### Determination of the biaxial strain in its plane that yields a prescribed film height in ZrSe3 (single layer)

At which biaxial strain in its plane does the film height of ZrSe3 (single layer) come to 6.068 Å, within 0.010 Å? This is determined below with LDA in SIESTA 5.4.2. The settings considered here are restricted to 0, +1.2, +2.4 and +4.8 %.

The first run, at 0 %, yields 6.127 Å. Since the result at the outermost setting already exceeded the target, only settings on one side were left. The calculation was then repeated with +2.4 %, which gave 6.015 Å.

A linear estimate from the last two runs places the target near +1.3 %. The closest setting available is +1.2 %, and it yields 6.070 Å. This lies within the tolerance, and the search was concluded after three runs.